Step by step: reaching a chosen density in Sn (diamond) by changing the pressure

Our question is simple to state: what pressure brings the density of Sn (diamond) to 5.56 g/cm³, to within 0.01 g/cm³? Calculations with PBE in VASP 6.6.1 will tell us. Runs are available at 0, 0.5, 1, 1.5 and 2 GPa and at no other settings.

To begin, we try 0 GPa. The result is 5.35 g/cm³. A value that is too low can be corrected with some basic physics: pressure raises the density. So we move to 1 GPa. This gives 5.49 g/cm³. The straight line through our last two points crosses the target near 1.50 GPa. Running at 1.5 GPa, the closest setting, gives 5.56 g/cm³. This is within the tolerance of the target, so the search ends here after three runs.